Calculations with G0W0@PBE in VASP 6.6.1 were used to find at which share of Al replaced by Ga the band gap of AlP (zinc blende) came to 1.983 eV, within 0.010 eV. The crystal structures had been relaxed with PBEsol before these calculations. No runs were possible at settings other than 0, 25, 50, 75 and 100 %.

At 50 %, the first result was 2.110 eV.

Since the result was too high and a single run did not show the direction, 25 % was tried next. The value there was 2.199 eV.

From the last two runs, a linear estimate placed the target near 86 %. The closest setting that could be used was 75 %, where the value was 2.061 eV.

This moved toward the target without reaching it, so the search continued in the same direction to 100 %, which gave 1.986 eV.

That value was close enough to 1.983 eV, and the search stopped there, having taken four runs.

The table below gives the full list of runs described above, ordered as they were made.

| share replaced (%) | band gap (eV) |
|---|---|
| 50 | 2.110 |
| 25 | 2.199 |
| 75 | 2.061 |
| 100 | 1.986 |